### Finding the biaxial strain in the (0001) plane at which Cr3Co3Ir2 (P-6m2) has a desired mean nearest-neighbour distance

This study addressed the biaxial strain in the (0001) plane required for a mean nearest-neighbour distance of 2.4636 Å in Cr3Co3Ir2 (P-6m2), within 0.0004 Å. The mean nearest-neighbour distance was calculated with LDA using VASP. Only the settings -0.8, 0, +0.8 and +1.6 % were available for the calculations.

At 0 %, the initial run resulted in 2.4596 Å.

Because stretching a crystal usually moves its atoms apart and the last result was too low, the search proceeded to +0.8 %. This run gave 2.4636 Å.

With this value within the tolerance, the search ended.